## Finding among crystals that contain magnesium a crystal with a given formation energy

The aim is to find, among 13 crystals that contain magnesium, a crystal with a formation energy of −0.389 eV/atom, accepted within 0.090 eV/atom. Each candidate is calculated separately with PBE, using SIESTA 5.4.2. For each candidate, the volume per atom is already known from previous calculations and is listed below.

<table>
<tr><th>candidate</th><th>structure</th><th>volume per atom (Å³)</th></tr>
<tr><td>MgZn4GaOs2</td><td>R-3m</td><td>14.56</td></tr>
<tr><td>LaMg2TaO6</td><td>C2/m</td><td>13.87</td></tr>
<tr><td>SrMgCuBi2</td><td>P3m1</td><td>30.02</td></tr>
<tr><td>LiMgPt4</td><td>P-6</td><td>15.23</td></tr>
<tr><td>LiMg10Pb</td><td>P-62m</td><td>23.20</td></tr>
<tr><td>Mg3P2O8</td><td>R-3m</td><td>10.09</td></tr>
<tr><td>MgZn2O3</td><td>C2</td><td>12.42</td></tr>
<tr><td>RbMgInP2</td><td>P-4m2</td><td>31.67</td></tr>
<tr><td>MgZn3O4</td><td>Amm2</td><td>12.92</td></tr>
<tr><td>MgCd3O4</td><td>Pm-3m</td><td>12.91</td></tr>
<tr><td>MgZnNF</td><td>P3m1</td><td>14.32</td></tr>
<tr><td>MgCu4Sn</td><td>F-43m</td><td>14.81</td></tr>
<tr><td>Mg2AsH</td><td>P4/mmm</td><td>16.88</td></tr>
</table>

Earlier results for crystals that contain magnesium show that those with a larger volume per atom mostly have a higher formation energy. The next candidate is chosen with this in mind.

For the first candidate, LaMg2TaO6, the calculation gives −2.855 eV/atom. The result is below the target. The search therefore moves to a crystal with a larger volume per atom, SrMgCuBi2 (30.02 Å³), which gives −0.284 eV/atom. To bring the value down, the next candidate should have a smaller volume per atom. The choice is LiMg10Pb, at 23.20 Å³, which gives −0.025 eV/atom. Contrary to the rule of thumb, LiMg10Pb lies further from the target than the previous candidate. This shows that the volume per atom is not the only factor, and the search goes on. Since the value is too high, a candidate with a smaller volume per atom is chosen next. This is Mg2AsH, whose volume per atom is 16.88 Å³, and its result is −0.413 eV/atom. That meets the target of −0.389 eV/atom within the tolerance, and the search stops after four runs.